The pressure is sought at which Zr4GeO10 (I4/mmm) has a lattice parameter a of 3.5444 Å within 0.0030 Å. Each run is a rigid-ion Morse calculation in LAMMPS 22 Jul 2025. Settings other than 0, 4, 8, 12 and 16 GPa are not available.

At 0 GPa, the first result is 3.5609 Å. The value so far is too high. Since pressure usually shortens the lattice parameters, the next setting is 8 GPa, which gives 3.5306 Å. A linear estimate from the last two runs puts the target near 4.4 GPa. The closest setting available is 4 GPa, which gives 3.5452 Å. The result is within the tolerance, so the search stops here, after three runs.

The following table collects each run described, in chronological order.

| pressure (GPa) | a (Å) |
|---|---|
| 0 | 3.5609 |
| 8 | 3.5306 |
| 4 | 3.5452 |